This entry records a search for the strain along [0001] under uniaxial stress at which Li2TaNbO6 (R3) has an effective hole mass of 1.920 mₑ, to within 0.020 mₑ. All runs use PBEsol in VASP 6.6.1. It should be recorded that runs were possible at -1, 0, +1 and +2 % and at no other settings.

Starting at +2 %, the calculation yielded 1.832 mₑ. Since the first run already sat at the end of the range and fell short of the target, the only settings left to test are on the opposite side. Setting +1 % was taken next and gave 1.931 mₑ. The target is thus met within the tolerance, and the search concludes.